Among 10 crystals of space group P6_3mc, we want the one whose density lies within 0.10 g/cm³ of 4.79 g/cm³. We calculate the density for one candidate at a time with PBE, using VASP. The mean atomic mass is already known for every candidate and is listed below.

| candidate | mean atomic mass (u) |
|---|---|
| CdS | 72 |
| PtICl | 119 |
| SmInO | 94 |
| Be3Se2S | 36 |
| B2Se | 34 |
| Zn4SeO3 | 49 |
| ZnBe2Se3 | 53 |
| BBi | 110 |
| MgZn2Te3 | 90 |
| ScInTeSe | 92 |

Among crystals of space group P6_3mc, a higher mean atomic mass has mostly gone with a higher density in earlier results, and this guides which candidate to try next.

1. First up is CdS, with a calculated density of 4.58 g/cm³.
2. Too low. We move to a crystal with a higher mean atomic mass, namely MgZn2Te3 (90 u), which gives 4.77 g/cm³.

That meets the requirement, and this crystal is the one the search was after. The search took two runs.